Using the unnamed code with HSE06, I went through 13 crystals that contain silicon one at a time to find one with a band gap of 6.067 eV, within 0.300 eV. All structures come from an earlier relaxation with PBEsol. Known mean atomic mass for all candidates:

```
candidate,structure,mean atomic mass (u)
Si6Ge7Sn,C2,56.83
MnCo2Si,Heusler,50.22
Si3CO8,R3m,18.69
SnSiO4,P-3m1,35.13
Sc2TiSiO7,Cm,25.26
SiGeO4,Cmmm,27.45
HfSi3O8,P3m1,32.56
Co4Si3Ge,R3,49.08
MgSiO3,Pnma,20.08
Mn2SiGe,P2_1,52.65
CrPt3Si4,R3,93.70
Lu2Si2O7,C2/m,47.10
Zr2TiPdSi4,Pm,56.13
```

Past results on crystals that contain silicon point one way. A higher mean atomic mass usually comes with a smaller band gap, and that helps decide what to try. I started with MgSiO3, which gives a band gap of 7.801 eV. The result is above the target, so the next candidate should have a higher mean atomic mass. SiGeO4 has 27.45 u and comes out at 5.094 eV. A straight line through the last two results puts the target at a mean atomic mass of about 24.80 u. Among the remaining candidates, Sc2TiSiO7 comes nearest, at 25.26 u. It gives 5.945 eV. That is the one. Finished after three runs.